## Finding the biaxial strain in the (001) plane that gives Ga2In2Sb3As (Cm) a chosen mean nearest-neighbour distance

My aim was to find the biaxial strain in the (001) plane for which the mean nearest-neighbour distance of Ga2In2Sb3As (Cm) comes to 2.612 Å with an accuracy of 0.001 Å. I did this with r2SCAN in the unnamed code. I could only run the calculations at 0, +0.5, +1 and +1.5 %.

I began with a run at 0 %, which gave 2.608 Å.

The value so far was too low. Since stretching a crystal usually moves its atoms apart, I moved to +1 %, which gave 2.617 Å.

The straight line through the two most recent points meets the target at about +0.44 %, so I chose +0.5 % as the nearest possible setting. This gave 2.612 Å.

Since this lies within the tolerance, I took it as the final result and stopped.

The table below lists all of my runs in the order I made them.

| strain (%) | mean nearest-neighbour distance (Å) |
|---|---|
| 0 | 2.608 |
| 1 | 2.617 |
| 0.5 | 2.612 |